## Biaxial strain in its plane required for a target film height in SnPbSeS (single layer)

For SnPbSeS (single layer), the biaxial strain in its plane giving a film height of 2.79 Å, within 0.01 Å, was sought. The runs used LDA in GPAW. Runs were available for -1.5, -0.75, 0, +0.75 and +1.5 %, and only for these.

The run at +1.5 % came first and yielded 2.77 Å.

The first run used a setting at one end of the range and gave a value that was too low. The search therefore moved to the only side left and tried 0 %, which gave 2.81 Å.

From the last two runs, a linear estimate placed the target near +0.75 %. Since +0.75 % was the closest available setting, it was used, giving 2.79 Å.

This result, 2.79 Å at +0.75 %, met the target, and the search stopped after three runs.